### Ti2NbMoO8 (C2/m) and biaxial strain in the (010) plane: a step-by-step search for a wanted density

Here we search for the biaxial strain in the (010) plane that brings the density of Ti2NbMoO8 (C2/m) to 5.347 g/cm³, to within 0.007 g/cm³. Each trial is a calculation with PBEsol in VASP. Only -3, -2, -1 and 0 % are available as settings for the runs, and any answer must be chosen from among them.

We begin with a first run at 0 %, which gives 5.253 g/cm³. Because the current value is too low, we need to push it the other way. Here a basic physical fact helps: stretching a crystal usually lowers its density. Following it, we choose −1 % and obtain 5.304 g/cm³. Using a straight line through the last two points, we estimate that the target lies at about −1.8 %. The run at −2 %, the nearest available setting, yields 5.350 g/cm³. That result is close enough to the target, 5.347 g/cm³, and the search ends after three runs.